Calculations with SevenNet-0+D3(BJ) in SevenNet 0.13.0 are run on one candidate at a time to find which of 12 crystals of space group P-6m2 has a shear modulus of 9.81 GPa, within 2.00 GPa.

Below is the mean nearest-neighbour distance of each candidate, taken from earlier calculations.

| candidate | mean nearest-neighbour distance (Å) |
|---|---|
| Lu4P2O3 | 2.349 |
| Ga2TeSe | 2.501 |
| Y2GaInO6 | 2.075 |
| GaInBi2O6 | 2.107 |
| AlGaIn2Se6 | 2.567 |
| MoTeSe | 2.629 |
| GaInTe2 | 2.689 |
| AlGaIn2O6 | 1.973 |
| CrMoS4 | 2.351 |
| CsCdCO3F | 1.853 |
| ScNbAs2 | 2.625 |
| GaTlBi2O6 | 2.135 |

The choice is guided by earlier results for crystals of space group P-6m2: where the mean nearest-neighbour distance is larger, the shear modulus is mostly lower. The search starts with MoTeSe, which gives 17.97 GPa. The last result is too high, so a crystal with a larger mean nearest-neighbour distance comes next: GaInTe2, at 2.689 Å. It gives 8.59 GPa. The search ends with this crystal, which meets the target after two runs.